## Screening films with (010) faces for a given minimum direct gap

Which of these 9 films with (010) faces comes to a minimum direct gap of 1.09 eV, within 0.08 eV? Each is calculated in turn with PBEsol using VASP.

Earlier calculations give the mean nearest-neighbour distance of each candidate:

| candidate | crystal structure | film | mean nearest-neighbour distance (Å) |
|---|---|---|---|
| Zn2SO(010) | Cm | 15.6 Å | 2.035 |
| OsSbSe(010) | P2_1/c | 6.3 Å | 2.470 |
| Al6SbAsP4(010) | Cm | 11.9 Å | 2.381 |
| TaVO5(010) | P2_1/m | 5.6 Å | 1.776 |
| Ba2Bi2Se3O2(010) | C2/m | 4.2 Å | 2.370 |
| GaIn2Sb3(010) | Imm2 | 20.3 Å | 2.713 |
| AlIn2Sb2As(010) | Imm2 | 6.6 Å | 2.665 |
| InBr(010) | Cmcm | 12.1 Å | 2.978 |
| InAlN2(010) | – | 12 Å, In at the surface | 1.940 |

Previous work on films with (010) faces shows that their mean nearest-neighbour distances and minimum direct gaps mostly move in opposite directions, which guides the selection.

For OsSbSe(010), calculated first, the result is 0.33 eV.

Since the value falls short of the target, InAlN2(010) follows, with a smaller mean nearest-neighbour distance of 1.940 Å. It yields 1.15 eV.

With a value this close to the target of 1.09 eV, this crystal is the answer, found after two runs.